The aim is to find the share of Ag replaced by Pd at which Ag (fcc) has a volume per atom of 16.8 Å³, within 0.2 Å³. Each run is an EAM calculation in LAMMPS. A run can be set up at 0, 25, 50, 75 and 100 %, but not at any other setting.

Starting at 25 %, the calculation gives 16.3 Å³. Too low so far. To learn the direction, a second run is made at 75 %, giving 15.2 Å³. A straight line through the last two runs reaches the target at about 2 %. The nearest available setting is 0 %, which gives 17.1 Å³. Both 0 % and 25 % fall outside the tolerance, although the target of 16.8 Å³ lies between their results. They are neighbours, so no setting remains between them. The nearest result is that of 0 %, 17.1 Å³. A straight line through the two results meets the target near 9 %.